An effective hole mass of 1.90 mₑ, within 0.01 mₑ, is the target for a search among 11 crystals that contain zinc. Each candidate is calculated in turn with HSE06 in VASP 6.6.1.

Listed below is the minimum direct gap of every candidate, as known from earlier calculations.

| candidate | minimum direct gap (eV) |
|---|---|
| MgZn2BeTe4 (P3m1) | 2.591 |
| HfZnN2 (R-3m) | 3.844 |
| MgZnS2 (P3m1) | 3.636 |
| ZnS (P6_3mc) | 3.323 |
| ZnSnAsP (I2_12_12_1) | 1.179 |
| MgZn3Se4 (P-4m2) | 2.599 |
| V2Zn2O7 (C2/m) | 4.175 |
| Mg2ZnCdSe4 (I-42m) | 2.658 |
| ZnAl4As4Se (R3m) | 2.459 |
| ZnAlPS (R3m) | 3.091 |
| ZnAlPSe (R3m) | 3.085 |

A trend is known from earlier results for crystals that contain zinc: a larger minimum direct gap mostly goes with a larger effective hole mass. It is applied here to guide the choice. A value of 0.36 mₑ is calculated for the first candidate, MgZn2BeTe4. As the last value lies below the target, V2Zn2O7, with a larger minimum direct gap of 4.175 eV, follows. It yields 1.90 mₑ. This crystal is therefore the one sought, and the search ends after two runs.